The pressure at which ScGe2SbTe5 (P3m1) reaches a target lattice parameter c

Runs with r2SCAN+rVV10 in VASP 6.6.1 are used to determine the pressure at which ScGe2SbTe5 (P3m1) has a lattice parameter c of 17.0006 Å, within 0.0300 Å. Calculations are available only at 0, 1, 2 and 3 GPa.

A first run at 0 GPa yields 17.0900 Å. At this stage the result is too high. It is known that pressure usually shortens the lattice parameters, so the search moved to 1 GPa, which gave 16.9301 Å. The search ends without a match. Settings 0 GPa and 1 GPa are neighbours whose results bracket 17.0006 Å, yet both fall outside the tolerance. Of the two, 1 GPa comes closest at 16.9301 Å. Linear interpolation puts the target at roughly 0.6 GPa.